We are looking for a crystal among 17 crystals of space group C222 whose formation energy is -1.702 eV/atom to within 0.020 eV/atom. The formation energy is calculated for one candidate after another, using PET-OMat-S in UPET. Before starting, it helps to look at the volume per atom of the candidates, which earlier calculations have already provided.

```
candidate     volume per atom (Å³)
NbMo2Ge6                    15.800
AlGa5Sb6                    30.054
ScGe2Sb3Se8                 26.125
Fe2SeS                      17.873
AuPdBi8                     29.498
In2SbP                      24.732
In6AsP5                     26.960
Al4GaInAs6                  24.490
Y2Sc5AlN8                   12.086
TiNbSi3Ge                   14.940
V2Zn5In                     15.944
ZrTi2VSi6Ge2                14.971
Ti2Al6Mo                    16.316
Na2Zn3GeAs4                 22.349
Ta2WSi6                     14.327
TiMo2Si6                    13.677
HfTi3Si8                    14.700
```

Among crystals of space group C222, earlier results show that the formation energy is mostly higher when the volume per atom is larger. This guided which candidate we tried. We begin the search with Ti2Al6Mo and obtain a formation energy of -0.185 eV/atom. This is too high, so we next take a crystal with a smaller volume per atom: Y2Sc5AlN8, whose volume per atom is 12.086 Å³. It gives -1.707 eV/atom. With this result the crystal meets the requirement, and the search stops.